Question: which of the 11 crystals of three elements has a minimum direct gap of 1.378 eV, within 0.080 eV? The minimum direct gap is calculated with AM05 in VASP 6.6.1, one candidate at a time. Volume per atom of the candidates, from earlier calculations:

| candidate | structure | volume per atom (Å³) |
|---|---|---|
| LuTaO4 | P-4m2 | 10.86 |
| In2CdS4 | spinel | 23.00 |
| Be4S3O | P-43m | 12.13 |
| Bi2SeO2 | I4/mmm | 18.28 |
| GaAlN2 | P-4m2 | 10.90 |
| Ga3In2P5 | R3m | 22.24 |
| Cs2TiCl6 | Fm-3m | 32.22 |
| ScH2F | P4/mmm | 15.19 |
| Al3AsP2 | P3m1 | 21.31 |
| Pb3Te2S | I4/mmm | 31.21 |
| ZrHfO4 | Pc | 11.07 |

The choice is guided by earlier results for crystals of three elements, in which those with a larger volume per atom mostly have a smaller minimum direct gap.

First, LuTaO4. Result: 2.839 eV.

Since the last result is too high, the next candidate has a larger volume per atom: Al3AsP2, at 21.31 Å³, giving 2.388 eV.

The result exceeds the target. Next: Pb3Te2S, whose volume per atom is larger (31.21 Å³). Result: 0.254 eV.

The result falls short of the target. Next: In2CdS4, whose volume per atom is smaller (23.00 Å³). Result: 1.324 eV.

The target is 1.378 eV, and this crystal meets it. Total: four runs.